The task: find the biaxial strain in the (001) plane at which NbAlCoRu (P4mm) has a density of 8.622 g/cm³, to within 0.009 g/cm³. We compute with PBEsol in VASP. Runs are possible at -2.4, -1.6, -0.8 and 0 %, and at no other setting.

We start at 0 % and obtain 8.545 g/cm³. We know that stretching a crystal usually lowers its density. With the current value too low, this points to -0.8 %, which yields 8.621 g/cm³. The result meets the target 8.622 g/cm³ within the tolerance, and we stop here after two runs.